Which of 13 crystals that contain niobium has an elastic constant C44 of 169 GPa, within a tolerance of 4 GPa? To answer this, the elastic constant C44 of individual candidates is calculated in turn with PET-OMat-S in UPET.

Values of the formation energy, obtained in earlier calculations, are available for all candidates and are given below.

| candidate | structure | formation energy (eV/atom) |
|---|---|---|
| NbAlNiCu | P4mm | -0.28 |
| TiNbAl2Co4 | R-3m | -0.52 |
| Zr2NbMo3N6 | P3m1 | -0.84 |
| TiNbSi | P-62m | -0.69 |
| TiNb4Ru5 | P4/mmm | -0.28 |
| TiNbCo2 | P4/mmm | -0.26 |
| Ta2Nb2WGe5 | R-3m | 0.17 |
| Nb6AlIn | Pm-3 | -0.08 |
| Zr2NbC | P6_3/mmc | -0.35 |
| TaNb2CN2 | P3m1 | -0.89 |
| Ta2Nb2WP5 | R-3m | -0.33 |
| Nb5C6 | P6_3/mcm | -0.10 |
| NbSi2C3 | P3m1 | 0.02 |

As earlier results for crystals that contain niobium show, those with a higher formation energy mostly have a lower elastic constant C44, and this relationship informs the order in which candidates are examined. As the first candidate, Ta2Nb2WP5 is calculated, yielding an elastic constant C44 of 99 GPa. This value is too low, so a crystal with a lower formation energy is considered next: Zr2NbMo3N6, whose formation energy is -0.84 eV/atom. It gives 127 GPa. Since the result falls short of the target, the next candidate is chosen with a lower formation energy. This is TaNb2CN2, with a formation energy of -0.89 eV/atom, and its calculation yields 168 GPa. The deviation from the target lies within the tolerance. This crystal is accordingly the one sought, found after three runs.